I wanted one of 11 crystals with the spinel structure with a minimum optical phonon frequency of 155 cm⁻¹, within 5 cm⁻¹. The candidates were calculated one by one with MACE-MPA-0 in MACE 0.3.16.

The table below lists the mean nearest-neighbour distance of each candidate, as known from earlier calculations.

| candidate | mean nearest-neighbour distance (Å) |
|---|---|
| Sc2ZnO4 | 2.071 |
| Cu2SnO4 | 2.041 |
| CaMn2Se4 | 2.641 |
| MgIr2O4 | 2.051 |
| ZnCr2O4 | 2.007 |
| FeNi2Te4 | 2.486 |
| ZnFe2Se4 | 2.419 |
| Al2CoO4 | 1.943 |
| MgAl2O4 | 1.939 |
| MnCr2S4 | 2.429 |
| CaY2Se4 | 2.850 |

Earlier results for crystals with the spinel structure show that a larger mean nearest-neighbour distance mostly goes with a lower minimum optical phonon frequency, so that's a useful guide for picking the next candidate.

The first calculation is for MgAl2O4. It gives 244 cm⁻¹. Since the result is above the target, I picked a crystal with a larger mean nearest-neighbour distance, MnCr2S4 with 2.429 Å, and got 84 cm⁻¹. That's below the target. Next is Sc2ZnO4, whose mean nearest-neighbour distance is smaller at 2.071 Å, and it gives 109 cm⁻¹. That's too low, so next is a crystal with a smaller mean nearest-neighbour distance: ZnCr2O4, at 2.007 Å. It gives 156 cm⁻¹. It's within the tolerance, so this is the one. Total: four runs.